Our search covers 9 crystals of space group Cmm2. The target is a formation energy of -0.71 eV/atom with a tolerance of 0.10 eV/atom. Each step is one calculation with PBEsol in VASP 6.6.1. Before we begin, it helps to see what is known. Earlier calculations give the following mean nearest-neighbour distances for the candidates.

\begin{tabular}{lr}
\hline
candidate & mean nearest-neighbour distance (Å) \\
\hline
Ca2MgZnI2N2 & 2.272 \\
ZrTi2GeO8 & 1.936 \\
MgCd3Se2S2 & 2.515 \\
Ta2WMoSi8 & 2.625 \\
TaNbW2 & 2.732 \\
NaYAu5Ir5 & 2.667 \\
Ba3Ti2SnO9 & 2.111 \\
Hf2SiGeO8 & 1.872 \\
MnFe2NiB2 & 2.108 \\
\hline
\end{tabular}

Earlier results for crystals of space group Cmm2 show that those with a larger mean nearest-neighbour distance mostly have a higher formation energy. We use this to guide the choice.

Our first calculation is for NaYAu5Ir5. The formation energy is 0.04 eV/atom.

The value is above the target. We therefore choose MgCd3Se2S2, which has a smaller mean nearest-neighbour distance of 2.515 Å, and obtain -0.76 eV/atom.

This is within the tolerance of the target, so this crystal is the one we were looking for.